The aim here is to find the biaxial strain in the (10-10) plane at which AlGa2N3 (P3m1) has a volume per atom of 11.192 Å³, to within 0.030 Å³, using PBE in VASP. The calculations are limited to a fixed set of settings, namely -1.2, 0, +1.2 and +2.4 %.

The search begins at +2.4 %, with a result of 11.777 Å³. So far the value is too high. Since stretching a crystal usually gives it more volume, the next run moves to the side that this points to, with 0 %, and gives 11.384 Å³.

From a linear estimate based on the last two runs, the target lies at about -1.2 %. Running at -1.2 %, the nearest available setting, yields 11.194 Å³. The result falls within the tolerance, which completes the search in three runs.